## Search over share of Pb replaced by Ge for a given mean nearest-neighbour distance of PbO2 (rutile)

The question addressed here is which share of Pb replaced by Ge gives PbO2 (rutile) a mean nearest-neighbour distance of 2.1918 Å, to within 0.0200 Å. Runs are carried out with PET-OMAD-S in UPET 0.3.1. The available runs are restricted to 0, 25, 50, 75 and 100 %.

Starting at 50 % yields 1.9219 Å. That is too low, but which way to go is not yet known from one run. A trial at 0 % gives 2.1837 Å. This falls within tolerance, so the search is complete after two runs.